# How the biaxial strain in the (001) plane can bring GaP (zinc blende) to a wanted bulk modulus

At which biaxial strain in the (001) plane does the bulk modulus of GaP (zinc blende) come to 88.17 GPa, within 0.40 GPa? This question is answered here with PBEsol calculations in Quantum ESPRESSO. Only the settings -1, -0.5, 0, +0.5 and +1 % were available for the runs.

Starting at 0 %, the calculation returns 85.00 GPa. As the value so far is too low and one run gives no direction, a second calculation at +1 % was carried out, with the result 81.29 GPa. A straight line through the last two runs reaches the target at about −0.85 %, so the next run was made at the nearest available setting, −1 %, which gives 89.53 GPa. According to a straight line through the last two points, the target lies at about −0.67 %. The nearest setting that can be used is −0.5 %, which gives 87.40 GPa. Neither −1 % nor −0.5 % meets the tolerance, although the target of 88.17 GPa lies between their results and the two settings are neighbours. The closest result is 87.40 GPa, from −0.5 %. Drawing a straight line between both results gives about −0.68 % for the target.